## CuAgAs2S2 (Pmc2_1): locating a target volume per atom as a function of strain along [100] under uniaxial stress

A target volume per atom of 20.859 Å³ for CuAgAs2S2 (Pmc2_1), within 0.008 Å³, is approached by varying the strain along [100] under uniaxial stress, with each run computed using PET-OMAD-S in UPET. The search was confined to the discrete settings -0.8, 0, +0.8 and +1.6 %.

The first run, at 0 %, gives 20.742 Å³.

+0.8 % was tried next, because the value so far was too low and stretching a crystal usually gives it more volume. It gave 20.800 Å³.

A linear estimate from the last two runs places the target near +1.61 %, so the closest available setting, +1.6 %, is used next and yields 20.853 Å³.

The target of 20.859 Å³ is thus met within the tolerance, and no further runs were required.